## Search over pressure for a set Fermi velocity in ZrRu (CsCl type)

Question: which pressure brings the Fermi velocity of ZrRu (CsCl type) to 6.908 ×10⁵ m/s, within 0.030 ×10⁵ m/s? Method: PBEsol in VASP 6.6.1. Only 0, 3, 6 and 12 GPa can be used as settings.

The search starts at 0 GPa. The result there is 6.329 ×10⁵ m/s. An extreme setting was tried first. The value it gave was too low. Only one direction is left open. With 3 GPa, the value is 6.486 ×10⁵ m/s. By a straight line through the last two results, the target lies at about 11.1 GPa. 12 GPa is the nearest setting that can be used. It gives 6.906 ×10⁵ m/s. That is within the allowed distance from 6.908 ×10⁵ m/s. The search is complete.

Each run from the text above appears in the following table. Rows follow the order of the runs.

| pressure (GPa) | mean Fermi velocity (×10⁵ m/s) |
|---|---|
| 0 | 6.329 |
| 3 | 6.486 |
| 12 | 6.906 |